This search targets a minimum direct gap of 5.76 eV, within 0.01 eV, for ZnAl2O4 (spinel), varying the biaxial strain in the (001) plane. All runs use HSE06@PBE in GPAW. All structures were relaxed with PBE before these calculations. Calculations are available only at the following settings: -2.4, -1.6, -0.8 and 0 %.

Run 1 is made at 0 % and gives 5.68 eV. The first run used the extreme setting at one end of the available range, and its value was already too low. Only settings on one side of it could therefore raise the value, and the next run used -1.6 %, which gave 5.81 eV. From a straight line through the two latest runs, the target lies at about -0.98 %. The nearest setting available is -0.8 %. It gives 5.75 eV. The result agrees with the target of 5.76 eV within the tolerance, so no further runs were made.